Which of 8 films with (11-20) faces that contain tellurium has an electron affinity of 3.371 eV, within 0.020 eV? To answer this, the electron affinity of one candidate after another is calculated with HSE06 in VASP. Before these calculations, all structures were relaxed with r2SCAN.

The table below gives the band gap of each candidate, taken from earlier calculations.

| candidate | crystal structure | film | band gap (eV) |
|---|---|---|---|
| Pb2TeS(11-20) | R-3m | 10.9 Å | 0.633 |
| ZnHgTeSe(11-20) | P3m1 | 8.5 Å | 1.917 |
| MgTe(11-20) | wurtzite | 13.8 Å | 3.410 |
| ZnHg4Te5(11-20) | R3m | 6.8 Å | 1.522 |
| Mg2Cd3Te5(11-20) | R3m | 6.9 Å | 2.584 |
| PbTe(11-20) | NiAs type | 9.0 Å | 1.104 |
| MgZnCd3Te5(11-20) | R3m | 9.0 Å | 2.426 |
| InBiTe2(11-20) | R-3m | 4.5 Å | 1.008 |

Among films with (11-20) faces that contain tellurium, a larger band gap has mostly gone together with a smaller electron affinity in earlier results, and the search uses this as a guide.

We begin with MgTe(11-20), for which the calculation gives 2.996 eV.

The value is below the target. The next candidate therefore has a smaller band gap: MgZnCd3Te5(11-20), at 2.426 eV, gives 3.474 eV.

A straight line through the last two results puts the target at a band gap of about 2.638 eV. Of the crystals left, Mg2Cd3Te5(11-20) comes nearest (2.584 eV), and it gives 3.360 eV.

The result falls within the tolerance, so this crystal is the one sought, found after three runs.